### The ionisation energy of films with (110) faces and the choice of a candidate

This search covers 11 films with (110) faces. The target is an ionisation energy of 5.068 eV, within 0.200 eV, calculated with PBEsol in the unnamed plane-wave code for one candidate at a time. Earlier calculations give the band gap of each candidate, listed below.

```
candidate       crystal structure                    film  band gap (eV)
Zn2CuGeO4(110)                  –  8 Å, Ge at the surface            0.4
ZnMoO4(110)                  P2/c                  10.8 Å            2.3
GaAlSb2(110)                I-42d                   8.7 Å            0.6
ScAlN2(110)                P4/mmm                   8.6 Å            1.3
ScN(110)              zinc blende                   8.6 Å            1.5
SnO2(110)                    Pbcn                   3.7 Å            1.7
GeSe2(110)                   Pa-3                   9.6 Å            0.5
Ca2Ge3O8(110)                C2/m                  15.4 Å            3.0
TaGaO4(110)              I4_1/amd                   9.1 Å            3.4
HgZnTe2(110)                I-42d                  11.1 Å            1.0
Ba2FeBiO6(110)              Fm-3m                   8.7 Å            0.3
```

Previous calculations on films with (110) faces show a tendency for the ionisation energy to be higher when the band gap is larger, and this informs the selection. The calculation for GaAlSb2(110), the first candidate, gives an ionisation energy of 4.711 eV. This is too low, so a crystal with a larger band gap is taken next: HgZnTe2(110), whose band gap is 1.0 eV. It gives 5.004 eV. With the target at 5.068 eV, this result is close enough, and the search concludes with this crystal.